**Screening of crystals of space group Pmm2 by Fermi velocity**

The question addressed was which of 13 crystals of space group Pmm2 would have a Fermi velocity of 4.5 ×10⁵ m/s with a tolerance of 0.3 ×10⁵ m/s. Calculations with LDA (VWN) in FLEUR MaX-R8.1 were performed on one candidate at a time. Structural relaxation had been carried out separately, with PBE, prior to these calculations. The table below gives the known mean atomic mass of each candidate.

```
candidate	mean atomic mass (u)
Zn3Cd	77.1
MnNi2Au	92.3
YHf2V	124.2
Zn3In	77.7
MnFe2Au	90.9
YHf2Ta	156.7
NiCuIrRu	103.9
WMoN2	77.0
WMoSiN	80.5
TaWSiN	101.7
MnAuIr2	159.1
MnCo2Au	92.4
GaBSbP	58.3
```

Earlier work on crystals of space group Pmm2 had shown a general tendency for a higher mean atomic mass to accompany a lower Fermi velocity, and the search followed this tendency.

YHf2V was calculated first, and its Fermi velocity was found to be 2.1 ×10⁵ m/s. The value lay below the target, so the search moved to a lower mean atomic mass. For TaWSiN, with 101.7 u, the calculation gave 4.4 ×10⁵ m/s. This crystal matched the target of 4.5 ×10⁵ m/s, and the search ended after two runs.